**The volume per atom required for a chosen pressure in ReP (zinc blende)**

We wish to determine the volume per atom for which ReP (zinc blende) has a pressure of 3.6 GPa, allowing a tolerance of 0.6 GPa. Each trial is a calculation with PBEsol, carried out in the unnamed code. Calculations are available only at the following settings: 17.641, 17.821, 18.185, 18.548 and 18.912 Å³.

A first calculation at 17.641 Å³ gives a value of 5.8 GPa. We know from physics that a smaller volume means a higher pressure. With the present value too high, the appropriate next setting is 18.185 Å³, and the calculation there gives 0.0 GPa. A straight line through the last two runs reaches the target at about 17.85 Å³. The nearest available setting is 17.821 Å³, which gives 3.8 GPa. This lies within the tolerance of the target, and the search ends here after three runs.